A crystal with a mean nearest-neighbour distance of 1.7503 Å (tolerance 0.0100 Å) is sought among 11 crystals of space group Pmm2 that contain oxygen. Each candidate is calculated in turn, using PBEsol in VASP 6.6.1. Candidates and their mean atomic masses, known in advance:

| candidate | mean atomic mass (u) |
|---|---|
| NaScZr2O6 | 34.6 |
| CaTi2PbO6 | 43.9 |
| K2Sc2TeSO2 | 45.0 |
| HfTi2SiO8 | 35.9 |
| TiFeSb2O6 | 44.3 |
| GaTlSeO | 92.3 |
| V2O5 | 26.0 |
| TiAlSb2O6 | 41.4 |
| ZrSnPb2O6 | 72.0 |
| Zr3NbO8 | 41.2 |
| Ca2ZrSnO6 | 38.6 |

For crystals of space group Pmm2 that contain oxygen, a higher mean atomic mass has mostly been found together with a larger mean nearest-neighbour distance in earlier results. The next candidate was selected on this basis.

First run, TiFeSb2O6: mean nearest-neighbour distance 1.9228 Å. Since the result is too high, V2O5 follows, its mean atomic mass being lower at 26.0 u. It gives 1.7538 Å. This matches the target within the tolerance, and the search ends with this crystal.